## Young's modulus of crystals that contain nitrogen: screening for a target value

Task: among 11 crystals that contain nitrogen, find one with a Young's modulus of 622 GPa ± 20 GPa. Candidates are calculated one by one with LDA in VASP. From earlier calculations, the formation energy is available for every candidate. These values are tabulated below.

```
candidate,formation energy (eV/atom)
ScAl2InN4 (Pmmm),-1.1641
Ta2VN3 (P-6),-1.4605
InN (zinc blende),-0.1890
TiInN2 (P4/mmm),-0.7718
NbN (I4_1md),-1.5531
HfNF (half-Heusler),-2.7505
Li5InTeN2 (P4/mmm),-0.5392
BN (wurtzite),-1.5849
YScIn2N4 (P2/m),-1.0884
Hf4C3N (Pm-3m),-1.3844
Ga2InN3 (P3m1),-0.5294
```

Among crystals that contain nitrogen, earlier results indicate that a higher formation energy mostly goes with a lower Young's modulus. The choice of candidates was guided by this. First run, Hf4C3N: Young's modulus 511 GPa. The value falls short of the target. A lower formation energy is chosen, that of BN (-1.5849 eV/atom), giving 905 GPa. A straight line through the last two results puts the target at a formation energy of about -1.4409 eV/atom. Of those left, Ta2VN3 comes nearest (-1.4605 eV/atom) and gives 466 GPa. Below target, hence a candidate with a lower formation energy: NbN (formation energy -1.5531 eV/atom) gives 623 GPa. This matches the target within the tolerance, and the search ends with this crystal.